This search concerns 10 crystals of space group Pm that contain arsenic, of which one with a band gap within 0.030 eV of 0.209 eV is to be found. Each candidate is evaluated separately in the unnamed plane-wave code with r2SCAN. For guidance, the mean atomic mass of every candidate, known in advance, is tabulated below.

| candidate | mean atomic mass (u) |
|---|---|
| Ga6Sb2AsP3 | 69 |
| Li6AsPO8 | 17 |
| AlInSbAs | 85 |
| AlGa3SbAsP2 | 62 |
| Li4MnFe3As4O16 | 29 |
| Ga3SbAs2 | 80 |
| In4As3P | 89 |
| Ta2NbAsO10 | 49 |
| GaB3Sb2AsP | 56 |
| Al6In2As5N3 | 51 |

For crystals of space group Pm that contain arsenic, earlier results indicate that the band gap is mostly smaller where the mean atomic mass is higher. The candidates are chosen on this basis.

AlGa3SbAsP2 was calculated first and yielded 0.646 eV. Since the value was above the target, Ga3SbAs2 was tried next, with a higher mean atomic mass of 80 u. The result was 0.225 eV. This crystal reproduces 0.209 eV within the tolerance and is therefore the one that was looked for.